## Finding a target formation energy among crystals of space group P4/mmm

The question is which of 8 crystals of space group P4/mmm comes within 0.0900 eV/atom of a formation energy of -0.7636 eV/atom. Calculations with PBEsol in Quantum ESPRESSO check one candidate at a time.

Each candidate already has a calculated mean nearest-neighbour distance. The values are these:

```
candidate   mean nearest-neighbour distance (Å)
La2CoGeO6                                2.0275
BaSrTa2O6                                2.1827
MnFePt6                                  2.7211
SrCa6Ge                                  3.4761
HfNbN2                                   2.2182
CaHfAg2Sn4                               3.0796
Al3Cu2Ir                                 2.5638
BaSrGe2O6                                2.0779
```

Among crystals of space group P4/mmm, earlier results show that a larger mean nearest-neighbour distance mostly goes with a higher formation energy. This guides the choice.

The first calculation treats La2CoGeO6 and yields -2.4462 eV/atom. The result falls short of the target. We move to a larger mean nearest-neighbour distance and pick MnFePt6 (2.7211 Å), which gives -0.2629 eV/atom. A linear estimate points to a mean nearest-neighbour distance of roughly 2.5620 Å. The closest remaining candidate is Al3Cu2Ir, with 2.5638 Å. It yields -0.4372 eV/atom. The linear estimate from the last two results is a mean nearest-neighbour distance of about 2.2692 Å. The nearest remaining candidate is HfNbN2, at 2.2182 Å, which gives -1.5793 eV/atom. No candidate is left to try in the range that matters. The rule guiding the search, together with the results so far, puts the mean nearest-neighbour distance of the wanted crystal between 2.2182 Å and 2.5638 Å. The closest value so far is -0.4372 eV/atom, for Al3Cu2Ir. The search ends here.